**Search over strain along [001] under uniaxial stress for a chosen density of Nb2O5 (C2/m)**

Using PET-OMat-S in UPET 0.3.1, I search for the strain along [001] under uniaxial stress that gives Nb2O5 (C2/m) a density of 4.350 g/cm³, with a tolerance of 0.004 g/cm³. The available settings are -3, -2, -1 and 0 %. I cannot run the calculation at any other value.

My first run is at 0 % and gives 4.292 g/cm³.
So far the result has been too low. Stretching a crystal usually lowers its density, which is why I chose -1 % for the next run. The result was 4.322 g/cm³.
Drawing a straight line through the last two points, I expect the target at about -1.9 %. The run at -2 %, the nearest setting, gives 4.351 g/cm³.
That is within the tolerance, so the search stops here.